The question is simple: for which pressure does the mean nearest-neighbour distance of AlSbP2Br2 (P2/m) come to 2.454 Å, within a margin of 0.001 Å? Calculations with PBEsol in VASP 6.6.1 supply the answer. The choice is limited, as the calculations can be carried out only at 0, 1, 2, 3 and 4 GPa.

The opening run is made at 0 GPa and returns 2.463 Å. So far the value is too high. Since pressure usually brings the atoms closer together, the next setting to try is 2 GPa, which gives 2.447 Å. A linear estimate from the last two runs points to roughly 1.1 GPa, so the next run is at 1 GPa, the nearest available, giving 2.454 Å. The result is within the tolerance, so the search finishes after three runs.